## GeSn3O8 (C2/m): the share of Sn replaced by Ti for a given density

Wanted is the share of Sn replaced by Ti at which the density of GeSn3O8 (C2/m) comes to 4.72 g/cm³, give or take 0.10 g/cm³. The answer comes from calculations with rigid-ion Morse in LAMMPS. The available settings are limited to 0, 33.3, 66.7 and 100 %.

The search begins at 33.3 %, which gives 6.17 g/cm³. The value is too high. A single run gives no direction, so the next try is at 0 %. The result is 6.83 g/cm³. The value moved away from the target, so the direction was wrong. A run on the other side, at 66.7 %, gives 5.45 g/cm³. The direction was right, but the step was too small. The next run is at 100 % and gives 4.67 g/cm³. This lies within the tolerance. The search ends after four runs.